**Finding the thickness of a film with (100) faces that gives WO3 (P4/ncc) a chosen minimum direct gap**

The aim is to find the thickness of a film with (100) faces at which WO3 (P4/ncc) has a minimum direct gap of 1.48 eV, within 0.08 eV. The runs were made with PBE in Quantum ESPRESSO 7.5. Only the settings 5.3, 8, 10.7 and 13.4 Å are available for runs.

At 13.4 Å, the first run yields 1.08 eV. The first run used a setting at one end of the available range, and its result was too low. Only settings on one side of it remain, so the next run uses 10.7 Å, which gives 1.46 eV. Since this falls within the tolerance, the search is complete after two runs.